Using PBEsol in VASP 6.6.1, we determine the biaxial strain in the (001) plane at which Ba2ZrSnO6 (P4/mmm) attains a maximum zone-centre phonon frequency without LO shift of 713.53 cm⁻¹, to within 3.00 cm⁻¹. We compute this quantity only at -2.4, -1.2, 0, +1.2 and +2.4 %.

Starting at -2.4 %, we obtain a value of 684.59 cm⁻¹.

The search starts at one end of the range, where the value turns out too low. The remaining settings all lie on one side, and the run with -1.2 % returns 696.88 cm⁻¹.

From a linear estimate, the target lies at about +0.4 %. The nearest setting we can use is 0 %, and it yields 713.56 cm⁻¹.

The result meets the tolerance, and no further runs are needed.

The complete set of runs, in the order we ran them, is as follows.

```
strain (%)  max. phonon at Γ, no LO shift (cm⁻¹)
-2.4                                      684.59
-1.2                                      696.88
0                                         713.56
```